Question: which of 9 sheets that contain chlorine reaches an electron affinity of 3.824 eV, within 0.100 eV? I answer it one calculation at a time, with r2SCAN+D3(BJ) in GPAW. The structures were relaxed beforehand with PBE+D3(BJ). From previous calculations, the candidates have the following band gaps:

```
candidate	form	band gap (eV)
CuCl2	2 layers	0.744
Al2PCl	2 layers	0.949
ZnCl2	5 layers	4.513
CaCl2	parallel, Cl over Cl	6.212
CdCl2	single layer	4.596
ZnCdCl4	3 layers	4.494
CaCdCl4	2 layers	4.613
MgZnCl4	2 layers	5.190
Mg2ZnCl6	single layer	5.804
```

I rely on a trend seen in earlier results for sheets that contain chlorine: a larger band gap usually means a smaller electron affinity.

CuCl2 comes first. It gives 6.389 eV.

Too high. Moving to a larger band gap, the next choice is CaCdCl4 (4.613 eV), which yields 3.806 eV.

That is the crystal sought. I needed two runs to find it.